The aim is to find the share of P replaced by As at which the mean nearest-neighbour distance of BeSiP2 (R3m) reaches 2.2624 Å, within 0.0060 Å. This is determined by a series of vdW-DF-cx calculations in SIESTA. Calculations are available only at the following settings: 0, 25, 75 and 100 %.

The search begins at 0 %, where the result is 2.1837 Å.

The initial calculation was made at an extreme setting and produced a value below the target. This leaves only settings on one side, and the search proceeds to 75 %, for which the result is 2.2482 Å.

Drawing a straight line through the two most recent points, one expects the target at roughly 92 %. The run at 100 %, the nearest available setting, gives 2.2795 Å.

The settings 75 % and 100 % are neighbours, and the target of 2.2624 Å lies between their results, but neither result is within the tolerance. The closer of the two is 75 %, with 2.2482 Å. A linear interpolation between them reaches the target at about 86 %.